## Search among crystals of space group I-4m2 for a given band gap

Which of 12 crystals of space group I-4m2 has a band gap of 6.93 eV, within 0.30 eV? Candidates are calculated one at a time with r2SCAN in the unnamed plane-wave code. Crystal structures come from a prior relaxation with PBE.

Known mean atomic mass for all candidates:

| candidate | mean atomic mass (u) |
|---|---|
| KGaF4 | 30.80 |
| LaSiGe | 79.88 |
| FeNiB2 | 34.04 |
| GdV2BiO8 | 49.68 |
| FePdB2 | 45.97 |
| GaIn4Bi5 | 157.39 |
| KScF4 | 26.67 |
| KInF4 | 38.32 |
| KAlF4 | 23.68 |
| NbFeO4 | 35.46 |
| LuAgSO | 82.72 |
| Sc2GeTe2S2 | 68.84 |

In earlier results on crystals of space group I-4m2, mean atomic masses and band gaps mostly move in opposite directions, a higher mean atomic mass going with a smaller band gap. The search relies on this.

The search starts with FeNiB2, whose band gap comes out as 0.00 eV. Since the value is too low, the next candidate is KScF4, whose mean atomic mass is lower (26.67 u). Result: 6.77 eV. With this crystal the target 6.93 eV is met, and the search ends after two runs.